The question was at which share of Se replaced by S the density of PdSe2 (CdI2 type) reaches 7.435 g/cm³, to within 0.090 g/cm³. I've tried to answer it with r2SCAN+D3(BJ) calculations in the unnamed code. I should mention that I'm limited to 0, 12.5, 50, 87.5 and 100 %, and runs at any other setting aren't possible.

To begin with I did a run at 12.5 % and got 7.199 g/cm³. This falls short of the target. With only one point it is unclear in which direction to move, so the next run was at 50 %, which gave 6.544 g/cm³. The result got worse rather than better, so I tried the opposite direction with a run at 0 %, which gave 7.419 g/cm³. That falls within the tolerance, so no further runs were needed.